Task: find the share of Ge replaced by Si at which the formation energy of BaGeO3 (P2_12_12_1) reaches -2.9867 eV/atom, within 0.0300 eV/atom. Calculations with PBEsol in GPAW 26.7.0 answer this. Runs are possible only at 0, 25, 50, 75 and 100 %.

A first calculation at 50 % returns -2.6420 eV/atom. The value exceeds the target. To find the direction, a second run is made at 75 %. Result: -2.8104 eV/atom.

That step moved toward the target, not far enough. A run at 100 % yields -2.9795 eV/atom. Close enough to -2.9867 eV/atom. The search stops after three runs.